## Finding the pressure that gives Al2CoCu (P4/mmm) a set volume per atom

Goal: a volume per atom of 12.18 Å³ ± 0.03 Å³ for Al2CoCu (P4/mmm), by varying the pressure. Calculations: PBE, VASP. Only the settings 0, 2, 4 and 8 GPa are available for runs.

The first run, at 0 GPa, gives 12.50 Å³. Because pressure lowers the volume per atom, a value that is too high calls for 2 GPa. Result: 12.33 Å³. The last two runs, joined by a straight line, point to about 3.8 GPa. At 4 GPa, the closest available, the result is 12.17 Å³. The target of 12.18 Å³ is met within the tolerance, and the search stops here.